Identifying a crystal with a prescribed Young's modulus among crystals that contain aluminium

To find a crystal among 9 crystals that contain aluminium whose Young's modulus equals 117.25 GPa within 6.00 GPa, we calculated the Young's modulus candidate by candidate using HSE12s in the unnamed plane-wave code.

For each candidate, the volume per atom obtained in earlier calculations is given in the table below.

| candidate | structure | volume per atom (Å³) |
|---|---|---|
| Al3NiAg2 | P4/mmm | 14.893 |
| Al4Co2RhRu | I4/mmm | 12.034 |
| AlGaAg2O4 | R-3m | 11.378 |
| AlGaAu2O4 | R-3m | 11.428 |
| AlGaCu2O4 | R-3m | 10.334 |
| Al2NiAg | Heusler | 13.879 |
| Al2NiPt | Heusler | 13.081 |
| Al2NiCu | Heusler | 12.357 |
| Al4Co2AgRu | I4/mmm | 12.650 |

Earlier results for crystals that contain aluminium show that those with a larger volume per atom mostly have a lower Young's modulus, and this trend guided the choice among the candidates.

The search started with Al4Co2RhRu, whose Young's modulus comes out as 363.27 GPa.

The value exceeds the target, and we therefore selected Al3NiAg2, whose volume per atom of 14.893 Å³ is larger. Its calculation gives 106.68 GPa.

As the value lies below the target, the search continued with Al2NiPt, which has a smaller volume per atom of 13.081 Å³ and gives 143.45 GPa.

A straight line through the last two results puts the target at a volume per atom of about 14.372 Å³. Of the candidates left, Al2NiAg comes nearest, with 13.879 Å³. It gives 118.63 GPa.

The crystal thus meets the target of 117.25 GPa within the tolerance and is the one the search was aimed at.